Finding the strain along [010] under uniaxial stress that gives Ba2SrTi3O9 (Cmmm) a set density

The aim is to find the strain along [010] under uniaxial stress that gives Ba2SrTi3O9 (Cmmm) a density of 5.787 g/cm³, to within 0.005 g/cm³. We run calculations with MACE-MPA-0+D3(BJ) in MACE to find it. Only the following settings are possible for the runs: -3.6, -2.4, -1.2 and 0 %.

We begin with a run at 0 %. It gives 5.718 g/cm³.

It is known that stretching a crystal usually lowers its density. The current value is too low, so the next setting was −1.2 %. This run gave 5.754 g/cm³.

Fitting a straight line to the last two runs, we expect the target at about −2.3 %. We run at −2.4 %, as close as we can get. The result is 5.789 g/cm³.

This is within the tolerance, and the search is finished.